Which of 12 crystals that contain niobium has a shear modulus of 34 GPa, to within 1 GPa? We calculate the shear modulus with PBE+D3(BJ) in the unnamed code, one candidate at a time.

We already have the volume per atom for each candidate from previous calculations:

| candidate | structure | volume per atom (Å³) |
|---|---|---|
| Nb2W2Se7S | P3m1 | 20.17 |
| Nb2Mo2TeSe7 | P3m1 | 20.97 |
| Ba2LaNbO6 | C2/m | 16.10 |
| Ba2NbAlO6 | Fm-3m | 12.68 |
| Nb2SnS6 | P-3m1 | 19.73 |
| NaLiNb2Br12 | Pc | 28.72 |
| Nb2Br5Cl3 | Cm | 27.31 |
| Ta3NbSeS7 | P3m1 | 18.71 |
| NbMoSe4 | Pmma | 20.27 |
| TaNbW2Se4S4 | P-6m2 | 19.25 |
| Nb2Br3Cl5 | P1 | 26.25 |
| Nb2Se3SBr4 | Cm | 24.74 |

For crystals that contain niobium, previous results suggest that the shear modulus is mostly lower where the volume per atom is larger. The choice is guided by this. For the first candidate, Nb2Br3Cl5, the calculation gives 8 GPa. The value is below the target, so we turn to a crystal with a smaller volume per atom. For Nb2Mo2TeSe7, at 20.97 Å³, the result is 30 GPa. A linear estimate based on the last two results suggests a volume per atom of about 20.01 Å³. We therefore calculate Nb2W2Se7S, whose volume per atom of 20.17 Å³ is the nearest remaining, and find 33 GPa. So this crystal is the answer, matching 34 GPa closely enough.